**Finding the pressure that gives TaC (rock salt) a target volume per atom**

We want the volume per atom of TaC (rock salt) to come to 11.021 Å³, give or take 0.030 Å³, and we look for the pressure that does this. Each run is a CHGNet 0.3.0 calculation in the chgnet package. Keep in mind that runs are possible only at 0, 4, 8, 12 and 16 GPa.

Our first calculation is at 12 GPa. It gives 10.785 Å³. So far the result is too low. We know that pressure lowers the volume per atom, and this tells us which side to move to. The next setting is 8 GPa, and it gives 10.931 Å³. A straight line through the last two runs reaches the target at about 5.5 GPa. The nearest setting available is 4 GPa, and it gives 11.094 Å³. The settings 4 GPa and 8 GPa are neighbours, and 11.021 Å³ lies between their results. Since neither is close enough, we report 4 GPa as the nearest, with 11.094 Å³. A straight line between the two results would give 11.021 Å³ at about 5.8 GPa.

The table below lists every run described above, in the order in which it was made.

\begin{tabular}{lr}
\hline
pressure (GPa) & volume per atom (Å³) \\
\hline
12 & 10.785 \\
8 & 10.931 \\
4 & 11.094 \\
\hline
\end{tabular}